Sought: the thickness of a film with (11-20) faces that brings the electron affinity of HgSe (wurtzite) to 4.5 eV, within 0.1 eV. Each run uses PBEsol in GPAW 26.7.0. The available settings are 4.3, 6.5, 8.7 and 10.9 Å. No other setting can be run.

At 10.9 Å, the first calculation gives 4.8 eV.

The first run used the setting at one end of the range, and its result was too high. Only settings on one side remain, so the next run used 6.5 Å, which gave 4.5 eV.

This is within the tolerance. The search is complete after two runs.